**Target density of Zr3HfO8 (P-4m2): scan over strain along [110] under uniaxial stress**

The question was at which strain along [110] under uniaxial stress the density of Zr3HfO8 (P-4m2) would come to 7.25 g/cm³, with a tolerance of 0.01 g/cm³. Calculations with PET-MAD-S 1.6 in UPET were used to answer it. Calculations were possible only at -3, -2, -1 and 0 %, so the search was restricted to these settings.

The first run, at −1 %, gave 7.17 g/cm³. The result was too low, and it is known that stretching a crystal usually lowers its density. The search therefore moved to −3 %, which gave 7.25 g/cm³. This was within the tolerance, and the search ended there.